# Control of density in SiC (R3m) by biaxial strain in the (11-20) plane

This section searches for the biaxial strain in the (11-20) plane that gives SiC (R3m) a density of 3.18 g/cm³, with a tolerance of 0.02 g/cm³. All runs use MACE-MPA-0, as implemented in MACE. The available settings are limited to -3, -1.5, 0, +1.5 and +3 %.

The first run, at +3 %, gives 3.00 g/cm³. It is known that stretching a crystal usually lowers its density. With the value so far too low, the search moves to 0 %, which yields 3.15 g/cm³. This step was in the right direction but too short. Continuing to -3 % gives 3.30 g/cm³. The runs at -3 % and 0 % lie on either side of the target. At -1.5 %, between them, the value is 3.23 g/cm³. None of the available settings gives a result within the tolerance. The target 3.18 g/cm³ lies between the results of the neighbours -1.5 % and 0 %. The closer one is 0 %, at 3.15 g/cm³. A linear estimate places the target at about -0.6 %.